# Matching a target work function in ZrSnSe4 (single layer) through the strain along the line at right angles to a shortest lattice vector under uniaxial stress

At what strain along the line at right angles to a shortest lattice vector under uniaxial stress does ZrSnSe4 (single layer) get a work function of 5.942 eV, within 0.005 eV? Calculations with PBEsol in GPAW answer that. All calculations start from structures already relaxed with PBE. Settings other than -2.4, -1.2, 0, +1.2 and +2.4 % could not be run, so only those values are covered.

I began at 0 % and got 5.933 eV. That is too low, and one run doesn't show which way to go, so the second run is at +2.4 %. It gives 5.980 eV. With the target bracketed by 0 % and +2.4 %, a run at +1.2 % follows, giving 5.956 eV. In the end no available setting works. The target, 5.942 eV, lies between the results of the neighbouring settings 0 % and +1.2 %, and both fall outside the tolerance. 0 % is closest, at 5.933 eV, and a straight-line estimate between the two puts the target near +0.5 %.